On the biaxial strain in the (001) plane required for a prescribed density of MnAu2 (I4/mmm)

For MnAu2 (I4/mmm), the biaxial strain in the (001) plane is sought at which the density comes to 14.84 g/cm³, with a tolerance of 0.02 g/cm³. The runs are optB86b-vdW calculations performed in VASP 6.6.1. Within the present scheme, calculations are possible exclusively at 0, +0.8, +1.6 and +2.4 %.

The search begins at 0 %, where the value is 15.15 g/cm³. The current value is too high. It is known that stretching a crystal usually lowers its density. The search therefore moves to +1.6 %, which yields 14.97 g/cm³. A linear estimate from the last two runs gives about +2.76 %. Since +2.4 % is the nearest available setting, it is used next, yielding 14.85 g/cm³. With this result inside the tolerance, the search ends.

A complete record of the runs described above, in the order in which they were made, is given in the following table.

| strain (%) | density (g/cm³) |
|---|---|
| 0 | 15.15 |
| 1.6 | 14.97 |
| 2.4 | 14.85 |